Selecting a crystal by mean nearest-neighbour distance from among crystals that contain gallium

Among 8 crystals that contain gallium, we look for one whose mean nearest-neighbour distance lies within 0.0200 Å of 2.3718 Å. The calculations use the unnamed code at the r2SCAN level, one candidate at a time. The candidates, with their known values of mean atomic mass, are as follows.

| candidate | mean atomic mass (u) |
|---|---|
| Sc4GaInN6 (Pm) | 37 |
| Ga5InAs6 (P3m1) | 76 |
| NaMgGaO3 (C2/c) | 28 |
| Ga4Co6GeSn3 (C2) | 76 |
| Al3Ga2InP6 (Cm) | 43 |
| AlGaSbP (P3m1) | 62 |
| ScGa3 (Cu3Au type) | 64 |
| Al2Ga3InN6 (P3m1) | 38 |

In earlier results for crystals that contain gallium, crystals whose mean atomic mass is higher mostly have a mean nearest-neighbour distance that is larger as well. This trend steers the search. First, Al2Ga3InN6 is calculated, giving 1.9329 Å. The last result is short of the target, so the search moves to ScGa3, which has a higher mean atomic mass (64 u). It returns 2.8814 Å. The result lies above the target. We therefore move to a lower mean atomic mass and try Al3Ga2InP6 (43 u), which gives 2.3756 Å. As this falls within the tolerance, the search ends with this crystal after three runs.